The task is to find, among 11 crystals that contain barium, one with a maximum zone-centre phonon frequency without LO shift of 837 cm⁻¹, within 20 cm⁻¹. Candidates are calculated one by one with MACE-MPA-0 in MACE 0.3.16.

From earlier calculations, the bulk modulus is known for every candidate. It is listed below.

| candidate | structure | bulk modulus (GPa) |
|---|---|---|
| Ba2TaFeO6 | P4/mmm | 141 |
| BaSrAs4O12 | P2/m | 104 |
| Ba3Zr2TaO9 | P4/mmm | 152 |
| BaF2 | fluorite | 56 |
| BaHfAl2O6 | P4/mmm | 180 |
| BaCoPtAs2 | I-4m2 | 54 |
| Ba3ZrSn2O9 | Cmmm | 136 |
| Ba3GeO4 | Pm-3m | 74 |
| Ba2Cu2O3 | C2/m | 46 |
| BaSrHf2O6 | Pmm2 | 160 |
| Ba3Ta2PbO9 | P-3m1 | 110 |

The choice rests on earlier results for crystals that contain barium. In these, the bulk modulus and the maximum zone-centre phonon frequency without LO shift mostly rise together.

Start with BaCoPtAs2. Result: 189 cm⁻¹. The value falls short. The choice moves to a higher bulk modulus: BaSrHf2O6, at 160 GPa. It gives 770 cm⁻¹. Linear estimate from the last two results: a bulk modulus of about 172 GPa. The nearest remaining candidate is BaHfAl2O6 (180 GPa). Result: 842 cm⁻¹. The result is within the tolerance. The search ends with this crystal.